For ZrHf3O8 (I-42m), the density depends on the strain along [001] under uniaxial stress. Runs with PBEsol in GPAW are used to find where it equals 9.48 g/cm³, within 0.01 g/cm³. Runs are possible at 0, +1, +2 and +3 % and at no other setting.

At 0 %, the calculation yields 9.54 g/cm³.

At this stage the value is too high. Because stretching a crystal usually lowers its density, the search moves to +1 %. The result is 9.47 g/cm³.

This value is close enough to the target of 9.48 g/cm³. No further run is needed.